Selection by minimum direct gap from crystals of three elements

For 14 crystals of three elements I look for a minimum direct gap of 2.193 eV, allowing 0.080 eV. The minimum direct gap is calculated in PySCF 2.15.1 with revPBE, one candidate after another. Before these calculations I relaxed the crystal structures with a different method, PBEsol.

I list the candidates with their mean atomic mass, which is known in advance.

```
candidate,structure,mean atomic mass (u)
Cs2PdC2,P-3m1,79
Al2GaP3,P3m1,36
CaSO4,F-43m,23
AlGa5N6,P3m1,38
Al2GaAs3,P3m1,58
YNbO4,P-4m2,41
Si5PbN8,F-43m,33
Al2GaSb3,P3m1,81
In2AsP,R3m,84
Al3AsP2,Imm2,36
SrSnO3,cubic perovskite,51
GeSiC2,P-4m2,31
CsGeBr3,R3m,89
GaIn2P3,P3m1,65
```

I choose candidates with the help of earlier results for crystals of three elements: in these, the mean atomic mass and the minimum direct gap mostly move in opposite directions, so a higher mean atomic mass points to a smaller minimum direct gap.

A first calculation, for Cs2PdC2, gives a minimum direct gap of 1.790 eV.

Too low. I therefore pick GaIn2P3, whose mean atomic mass is lower at 65 u, and obtain 0.645 eV.

The result for GaIn2P3 moved away from the target, against the rule of thumb, so mean atomic mass is not all that counts. I continue the search. To bring the value up I take Al2GaP3, whose mean atomic mass of 36 u is lower. It yields 2.173 eV.

This crystal fits 2.193 eV, and it ends the search after three runs.